For Ba2SeS (P4/mmm), the biaxial strain in the (001) plane that gives a mean nearest-neighbour distance of 3.221 Å, within 0.002 Å, is sought here with PBEsol in GPAW. The accessible settings are limited to 0, +1.2, +2.4 and +3.6 %, and no intermediate values can be run.

At 0 %, the first run gives 3.231 Å. With the first run at the end of the available range and its result too high, all remaining candidates lie on one side. +2.4 % is tried next and gives 3.209 Å. A straight line through the last two runs reaches the target at about +1.1 %. The nearest available setting is +1.2 %, which gives 3.220 Å. This meets the target of 3.221 Å within the tolerance, and no further runs are needed after three runs.